Which of 13 crystals of space group I2_12_12_1 has a volume per atom of 24.60 Å³, within 0.40 Å³? The volume per atom is computed one candidate at a time with PET-OMat-S in UPET 0.3.1.

Candidates and their known mean atomic mass:

```
candidate,mean atomic mass (u)
SiGe2SnC4,43
MgCdTeSe,86
InCuPI,84
Sr2Au3PdGe4,116
Al3InAs2P2,51
ZnGeAsP,61
AlInAsP,62
InAgTeS,96
ZnCd2Se3,88
MgSnBiP,96
GeSn2Pb,129
MgSiAsP,40
SiGeSn2,85
```

Earlier results for crystals of space group I2_12_12_1 show that a higher mean atomic mass mostly goes with a larger volume per atom, which guides the choice here.

The first candidate is InCuPI, with a volume per atom of 27.76 Å³. Too high. A lower mean atomic mass should help, so AlInAsP (62 u) comes next and yields 24.81 Å³. That is the one, so no further candidates need to be checked.